Which of these 11 crystals that contain tin has a volume per atom of 10.810 Å³, within 0.800 Å³? To find out, I calculate the volume per atom for one candidate at a time with PBEsol in CP2K 2026.2. Below, each candidate is listed with its mean atomic mass, which was known beforehand.

| candidate | structure | mean atomic mass (u) |
|---|---|---|
| VSnO4 | Cmmm | 38.94 |
| Hf2SnO6 | Immm | 63.52 |
| NaLaSn2O6 | Fm-3m | 49.53 |
| Ag2SnPbTe4 | I-4 | 131.51 |
| Si6GeSn | P-42m | 44.98 |
| Ca2SnPBr3 | P4/mmm | 67.08 |
| CdSnP2 | R3m | 73.27 |
| TiSn3Te2Se2S4 | C2/m | 78.78 |
| NaLaSn2O6 | I-42m | 49.53 |
| HfSn5C6 | P31m | 70.34 |
| HfSnTe4 | Imma | 134.60 |

The choice was guided by earlier results for crystals that contain tin, where those with a higher mean atomic mass mostly had a larger volume per atom.

I started with HfSn5C6, which gave 16.529 Å³. That is too high, so the next candidate has a lower mean atomic mass: NaLaSn2O6 (Fm-3m), with 49.53 u. It gave 13.488 Å³. The value is too high, so the next choice was VSnO4, whose mean atomic mass is lower at 38.94 u. It came out at 11.243 Å³. That matches the target of 10.810 Å³ within the tolerance, so this is the crystal I was looking for. It took three runs to find it.